This search looked for the thickness of a film with (001) faces at which HfO2 (I4_1/amd) had an electron affinity of 2.32 eV, within 0.02 eV. All runs used PBE in CP2K 2026.2. The available settings were 5.2, 7.8, 10.5 and 13.1 Å, and no runs were made at other values.

A first run was made at 10.5 Å. It gave 2.27 eV. Because the value was too low and one run could not tell the direction, the next run was placed at 7.8 Å. It gave 2.16 eV. Since the last step had moved away from the target, the next run was at 13.1 Å, on the opposite side. The result was 2.31 eV. This was within the tolerance, and the search ended there.